This search addresses the strain along [11-20] under uniaxial stress at which ZnGeO3 (R3c) attains a uniaxial stress of 5.6 GPa (tolerance 0.6 GPa), using UPET at the PET-OMAD-S level. Runs could be performed at -2, -1, +1 and +2 % only.

A value of −6.0 GPa results from the initial calculation at −2 %. +1 % was tried next, because the value so far was too low and more stretching needs more tensile stress. It gave 3.0 GPa. A straight line through the last two runs reaches the target at about +1.9 %. The nearest available setting, +2 %, gives 5.8 GPa. This result is within the tolerance, so the search was concluded.